Calculations with HSE06 in the unnamed plane-wave code are used to determine the biaxial strain in the (100) plane at which the maximum zone-centre phonon frequency without LO shift of MgGeP2 (I-42d) equals 394.5 cm⁻¹, within a tolerance of 0.9 cm⁻¹. Only the settings -2, -1, 0, +1 and +2 % can be used in the calculations.

The run at 0 % serves as a starting point and gives 392.6 cm⁻¹. This is too low. Since a single run does not show in which direction to proceed, a second run is made at +1 %. It gives 388.0 cm⁻¹.

Since the previous step led away from the target, the next calculation is made at -1 %, with the result 397.2 cm⁻¹. No available setting meets the tolerance. The target of 394.5 cm⁻¹ falls between the results for the neighbouring settings -1 % and 0 %, and the closest result is that of 0 %, namely 392.6 cm⁻¹. Linear interpolation between the two places the target at about -0.4 %.